Biaxial strain in the (0001) plane as a control on the mean nearest-neighbour distance of GeBi2Sb2Te7 (P-3m1)

Using rev-vdW-DF2 in Quantum ESPRESSO 7.5, we searched for the biaxial strain in the (0001) plane giving a mean nearest-neighbour distance of 3.0604 Å for GeBi2Sb2Te7 (P-3m1), to within 0.0020 Å. The search was limited to the settings for which runs were possible, namely 0, +1, +2 and +3 %.

The search began at +2 %, with a result of 3.0815 Å. The result so far was too high. It is known that stretching a crystal usually moves its atoms apart, so 0 % was chosen next and gave 3.0602 Å.

That result lay close enough to the target of 3.0604 Å, so no further runs were made. Between the runs, interpolation gave about +0.02 % for exactly 3.0604 Å.